Using MACE-MPA-0 in MACE 0.3.16, we look for the strain along [100] under uniaxial stress that brings the volume per atom of MgZnCdO3 (Imm2) to 13.81 Å³, allowing a tolerance of 0.01 Å³. It should be kept in mind that the calculations were restricted to -3, -1.5, 0, +1.5 and +3 %.

We begin at -1.5 %, where the calculation yields 13.64 Å³.

The current value is too low, and the physics offers a clear guide here: stretching a crystal usually gives it more volume. Following this, the search turns to 0 %, where the value is 13.71 Å³.

From a linear estimate based on the last two runs, the target should lie near +2.1 %. A run at the nearest available setting, +1.5 %, gives 13.77 Å³.

The last two runs, joined by a straight line, point to roughly +2.5 %. At +3 %, the closest setting available, the value is 13.81 Å³.

This meets the target of 13.81 Å³ within the tolerance, which concludes the search after four runs.

For reference, all of these runs are collected in the following table in the order they were made.

| strain (%) | volume per atom (Å³) |
|---|---|
| -1.5 | 13.64 |
| 0 | 13.71 |
| 1.5 | 13.77 |
| 3 | 13.81 |